Ti2TaNbRu4 (P4/mmm): the strain along [110] under uniaxial stress required for a specified volume per atom

To locate the strain along [110] under uniaxial stress giving a volume per atom of 15.35 Å³ (within 0.01 Å³) for Ti2TaNbRu4 (P4/mmm), a series of PBE calculations was run in VASP 6.6.1. The grid of settings comprised -2, -1, 0, +1 and +2 % only.

Starting at 0 %, we obtained 15.32 Å³.

The run so far had given a value that was too low. The next setting, +1 %, was taken on the side indicated because stretching a crystal usually gives it more volume. It yielded 15.35 Å³.

This lay close enough to the target of 15.35 Å³, and the search stopped after two runs.